Finding the strain along [100] under uniaxial stress at which HfTi3O8 (Immm) attains a chosen effective hole mass

At what strain along [100] under uniaxial stress does HfTi3O8 (Immm) reach an effective hole mass of 2.39 mₑ, within 0.04 mₑ? I addressed this with a series of r2SCAN calculations in the unnamed code. Calculations can be carried out only at the following settings: -0.8, 0, +0.8 and +1.6 %.

I started the search at 0 %, which gave 2.29 mₑ. With the result below the target and no direction yet known, I tried +0.8 % next, which gave 2.14 mₑ. The last two runs, joined by a straight line, point to about -0.53 %. At -0.8 %, the closest available setting, I obtained 2.51 mₑ. Neither -0.8 % nor 0 % brought the result within the tolerance, although these adjacent settings bracket the target of 2.39 mₑ. The best of the two is 0 %, at 2.29 mₑ. By linear interpolation, the target would be met at approximately -0.36 %.